Among 12 crystals that contain germanium, which one has a minimum direct gap of 4.47 eV (within 0.20 eV)? We compute candidates singly with r2SCAN+rVV10 in VASP. A relaxation with PBE+D3(BJ) provides the crystal structures used here.

Each candidate comes with a known mean atomic mass, listed below.

| candidate | structure | mean atomic mass (u) |
|---|---|---|
| GeSnP2 | R3m | 63.32 |
| GeSn4Se5S5 | P3m1 | 73.51 |
| HfTiGe2O8 | Pmm2 | 41.63 |
| GeSn3SeS7 | P3m1 | 61.01 |
| GeSnF8 | C2/m | 34.33 |
| ZrHfGe2O8 | Pmm2 | 45.25 |
| HfGeSn3Se5S5 | P3m1 | 77.49 |
| GeSn2Se6 | C2/m | 87.10 |
| GeF4 | I4/mmm | 29.72 |
| GeSnSe2S2 | Pm | 68.90 |
| GeSn4Se10 | P-3m1 | 89.15 |
| GePbP2 | R3m | 85.44 |

We let earlier results guide the choice: for crystals that contain germanium, the minimum direct gap is mostly smaller where the mean atomic mass is higher.

We start with HfGeSn3Se5S5, which gives 0.69 eV.

We need a lower mean atomic mass and take GeF4, with 29.72 u. It returns 4.87 eV.

Fitting a straight line to the last two results places the target at a mean atomic mass of about 34.29 u. GeSnF8, at 34.33 u, is the closest of those left, and its result is 4.46 eV.

With this the target 4.47 eV is reached, and this crystal is our answer. The search uses three runs.